Using PBE in GPAW 26.7.0, we searched for the shear strain between [11-20] and [1-100] at which the mean nearest-neighbour distance of GeSnSe2 (R-3m) came to 2.8778 Å, within 0.0020 Å. For this question, the available settings were 0, +1.8, +3.6 and +5.4 %, and each run used one of these values.

A first run was made at 0 %. It gave 2.8940 Å. Since the first run had been at the end of the available settings and its value was too high, the remaining candidates all lay on one side. Running +3.6 % next gave 2.8629 Å.

A linear estimate based on the last two runs gave about +1.9 %. The run at the nearest available setting, +1.8 %, gave 2.8784 Å. The result was within the tolerance, and the search ended here after three runs.